A crystal of the required mean nearest-neighbour distance among crystals of space group P3m1

Out of 13 crystals of space group P3m1, the aim was to find one with a mean nearest-neighbour distance of 2.5505 Å, allowing 0.0100 Å. Candidates were calculated one after another with Stillinger-Weber in LAMMPS 22 Jul 2025. We already had the mean atomic mass for all candidates, as shown in the table.

\begin{tabular}{lr}
\hline
candidate & mean atomic mass (u) \\
\hline
Zn3Cd3Te5S & 100.3 \\
Zn3CdTe2Se2 & 90.2 \\
Zn3SeS2 & 56.5 \\
Zn3TeSeS & 72.5 \\
ZnCd2Te3 & 112.2 \\
ZnHgSe2 & 106.0 \\
ZnHg2Se3 & 117.2 \\
Cd4Hg2Te3Se3 & 122.5 \\
Cd4Te3Se & 113.9 \\
ZnCd5Se3S3 & 80.0 \\
Cd2HgS3 & 86.9 \\
Cd6TeSe3S2 & 91.9 \\
ZnCd3S4 & 66.4 \\
\hline
\end{tabular}

The choice was guided by earlier results for crystals of space group P3m1: among them, a higher mean atomic mass mostly came with a larger mean nearest-neighbour distance.

1. Starting with Cd6TeSe3S2, we found a mean nearest-neighbour distance of 2.5888 Å.
2. Since the last result was too high, a candidate with a lower mean atomic mass was taken. For Cd2HgS3 (86.9 u), 2.5282 Å was obtained.
3. A straight line through the last two results put the target at a mean atomic mass of about 88.7 u. Of the remaining candidates, Zn3CdTe2Se2 came nearest, at 90.2 u, and gave 2.5518 Å.

This crystal fell within the tolerance, so the search was complete after three runs.